# Selection of a crystal with a specified volume per atom from crystals of space group P6/mmm

The aim was to identify, among 14 crystals of space group P6/mmm, a crystal whose volume per atom equals 20.4 Å³ to within 0.3 Å³. Calculations at the PET-OMat-S level were run with UPET 0.3.1 for one candidate at a time.

The mean atomic mass was available for every candidate in advance and is tabulated below.

```
candidate    mean atomic mass (u)
NdPt5                         187
LaLuIr6B4                     126
MgB2                           15
Hf                            178
VP2                            38
CaZn2Pd3                       82
TbYGa4                         88
FePb                          132
YPd4B                          88
LuMn6Ge2Sn4                    87
ScNi5                          56
NaSb3O9                        41
TbYZn4                         85
CaZrIr6Si4                    116
```

In earlier results for crystals of space group P6/mmm, candidates with a higher mean atomic mass mostly showed a larger volume per atom as well. The search is directed accordingly. The calculations began with VP2, whose volume per atom came out as 13.0 Å³. Since the last result was too low, a candidate with a higher mean atomic mass was taken. For FePb (132 u), 20.2 Å³ was obtained. This crystal is therefore the one that was sought, and the search is ended.